The task is to find the biaxial strain in the (100) plane at which Ba2TiTaO6 (P4/mmm) has a mean nearest-neighbour distance of 2.1916 Å, to within 0.0009 Å. Each run uses PBE in VASP. Runs can only be done at -2, -1, 0, +1 and +2 %. Nothing in between is available.

We start at -1 % and obtain 2.1729 Å. We know that stretching a crystal usually moves its atoms apart. With the value so far too low, the next setting to try is 0 %. It gives 2.1852 Å. Not far enough yet, so the search moves on to +1 %, which gives 2.1894 Å. The target is still ahead in the same direction. At +2 %, the result is 2.1917 Å. That is close enough to the target of 2.1916 Å, so the search stops here after four runs.